At which pressure does the lattice parameter a of Al2B2SbN3 (Amm2) reach 2.878 Å, within 0.001 Å? I answered this with PET-OMAD-S calculations in UPET. The only settings available for runs are 0, 2, 4, 6 and 8 GPa.

At 0 GPa the result is 2.908 Å.

The result so far is too high. Since pressure usually shortens the lattice parameters, I moved to 2 GPa, which gives 2.901 Å.

A straight line through the last two runs reaches the target at about 8.6 GPa. The nearest setting available is 8 GPa, which gives 2.878 Å.

That is close enough to 2.878 Å, so I ended the search here.